**Target in-plane stress of MnCr2Sb3 (P-3m1) and the corresponding biaxial strain in the (0001) plane**

An in-plane stress of 0.84 GPa, within 0.20 GPa, was sought for MnCr2Sb3 (P-3m1) by varying the biaxial strain in the (0001) plane. All runs were performed with PBEsol in VASP. Calculations can be performed only at the following settings: -1, -0.5, +0.5 and +1 %.

The search was begun at -0.5 %, where -0.85 GPa was obtained.

The result up to this point was too low. This, together with the fact that more stretching needs more tensile stress, led to +1 % being calculated next, and 1.65 GPa was obtained.

A straight line through the last two runs reaches the target at about +0.51 %. The nearest available setting, +0.5 %, gave 0.84 GPa.

With this, the target was reached to within the tolerance after three runs in total.